Which of 16 crystals that contain cerium has a volume per atom of 24.158 Å³, within 0.500 Å³? You calculate the volume per atom for one candidate at a time with PBEsol in VASP. Here is the known mean atomic mass of each candidate.

```
candidate              mean atomic mass (u)
CeSnO4 (R-3m)                          53.8
LaCeAu2Bi2Sb2 (Pmm2)                  166.8
CeLu2H9 (P-3m1)                        41.6
CeIr3B2 (P6/mmm)                      123.1
CePdSn (half-Heusler)                 121.8
CeGaNi2As (I4mm)                       80.4
CeZr (R-3m)                           115.7
CeMnAsO (P4/nmm)                       71.5
Ce2HfO6 (I4/mmm)                       61.6
CeCO (C2/m)                            56.0
CeScO3 (P3m1)                          46.6
CeAlGe (I4_1md)                        79.9
Ce2BiSb (R-3m)                        152.7
Ba2CeZrO6 (P4/mmm)                     60.2
Ce3ZrO8 (C2/m)                         53.3
CePt (R-3m)                           167.6
```

Earlier results for crystals that contain cerium show that a higher mean atomic mass mostly goes with a larger volume per atom. We use this to choose the next candidate. For Ce2HfO6, the first candidate, you obtain 12.217 Å³. Since the value falls short of the target, Ce2BiSb comes next, with a higher mean atomic mass of 152.7 u. It gives 31.550 Å³. A straight line through the last two results puts the target at a mean atomic mass of about 117.9 u. Of the candidates left, CeZr comes nearest with 115.7 u, and it gives 23.879 Å³. That matches the target of 24.158 Å³, and the search ends after three runs.